## Which of the crystals that contain aluminium has the wanted formation energy

This exercise looks for a formation energy of -1.066 eV/atom, within 0.050 eV/atom, among 15 crystals that contain aluminium. Candidates are run one after the other with PBEsol in VASP.

Known values of the volume per atom from earlier calculations are given for all candidates in the table below.

| candidate | structure | volume per atom (Å³) |
|---|---|---|
| TiNbAlO6 | P4_2nm | 10.286 |
| AlWMo | I4mm | 15.315 |
| Al3Sb2As | Imm2 | 27.051 |
| GaAlN2 | P-4m2 | 10.915 |
| AlIn4SbAs5P | Cm | 27.435 |
| Mo2AlC | P6_3/mmc | 13.040 |
| GaAlAs2 | P-4m2 | 22.817 |
| TiAlNiCu | P4mm | 12.890 |
| AlGa3As2P2 | R3m | 21.416 |
| Al3BAs4 | Amm2 | 20.509 |
| Ti2AlN | R-3m | 12.992 |
| Mn4Al5Co | P4/mmm | 12.431 |
| YAlInN3 | P3m1 | 11.737 |
| NbAlWC | P6_3mc | 13.659 |
| AlInAsP | Cc | 23.977 |

Within crystals that contain aluminium, earlier results show that the formation energy is mostly higher when the volume per atom is larger. Candidates are chosen with this in mind. The search begins with AlWMo, which gives -0.064 eV/atom. This is too high, so the next candidate has a smaller volume per atom: GaAlN2, with 10.915 Å³. It gives -1.058 eV/atom. This crystal meets the target of -1.066 eV/atom, and the search stops here.